Among 10 crystals that contain cadmium, we look for one with an effective electron mass of 0.11 mₑ, within 0.01 mₑ. Each candidate is calculated in turn, using r2SCAN in GPAW 26.7.0.

The following table collects the band gap of the candidates, as found in earlier calculations.

| candidate | structure | band gap (eV) |
|---|---|---|
| CdAgAsS3 | Cc | 1.926 |
| CdAu2SiS4 | I-42m | 0.512 |
| CaCdHg6S8 | P-42m | 0.608 |
| ZnCdHgSe3 | P3m1 | 0.426 |
| Mg3Zn3Cd2S8 | Cmm2 | 2.735 |
| ZnCd3Se4 | Pc | 1.171 |
| ZnCd2S3 | I-4m2 | 1.736 |
| LiCdCl3 | cubic perovskite | 2.581 |
| Zn4CdSeS4 | Cm | 2.094 |
| Mg2ZnCdO4 | Pm | 1.628 |

We choose with a rule drawn from earlier results for crystals that contain cadmium: a larger band gap mostly means a larger effective electron mass.

1. Our first choice is Zn4CdSeS4. Its effective electron mass is 0.17 mₑ.
2. That is too high, so next we take a crystal with a smaller band gap: Mg2ZnCdO4, whose band gap is 1.628 eV. It gives 0.27 mₑ.
3. Here the rule of thumb fails, since Mg2ZnCdO4 moves the result away from the target. We bear in mind that the band gap is not all that counts and continue. To bring the value down, we pick CdAu2SiS4, whose band gap of 0.512 eV is smaller. This yields 0.11 mₑ.

Since the result lies within the tolerance, this is the crystal sought and no further candidates need checking.